## Finding the biaxial strain in the (0001) plane that gives AlGaIn2O6 (R3) a chosen minimum direct gap

At what biaxial strain in the (0001) plane does the minimum direct gap of AlGaIn2O6 (R3) come to 2.95 eV, give or take 0.02 eV? This search answers the question with r2SCAN+D4 calculations run in VASP 6.6.1. All calculations start from structures previously relaxed with PBEsol. Runs are available at 0, +1, +2 and +3 % and at no other settings.

A first calculation at +2 % returns 2.82 eV. The value lies below the target. One point does not show the direction of change, so we try +1 % next and get 2.95 eV. The result is close enough to the target of 2.95 eV, and no further runs are needed.